The question addressed is which biaxial strain in the (0001) plane gives Zn2TeSe (R3m) a density of 5.533 g/cm³ to within 0.020 g/cm³. The answer comes from a series of PBEsol calculations in Quantum ESPRESSO 7.5. No runs can be made between the listed settings, which are -2.4, -1.2, 0, +1.2 and +2.4 %.

Starting at -2.4 %, the workflow obtains 5.770 g/cm³. It is known that stretching a crystal usually lowers its density. With the value so far too high, the workflow continues on the side this indicates and calculates 0 %, which yields 5.586 g/cm³. A straight line through the last two runs reaches the target at about +0.7 %. The nearest available setting is +1.2 %, which gives 5.498 g/cm³. Between 0 % and +1.2 %, two neighbouring settings, the result crosses the target of 5.533 g/cm³, although neither run lands within the tolerance. The workflow reports +1.2 % as the closest, with 5.498 g/cm³, and notes that interpolating linearly between the two results gives about +0.7 %.

The following table gathers the runs from the preceding steps, kept in the order in which they were made.

| strain (%) | density (g/cm³) |
|---|---|
| -2.4 | 5.770 |
| 0 | 5.586 |
| 1.2 | 5.498 |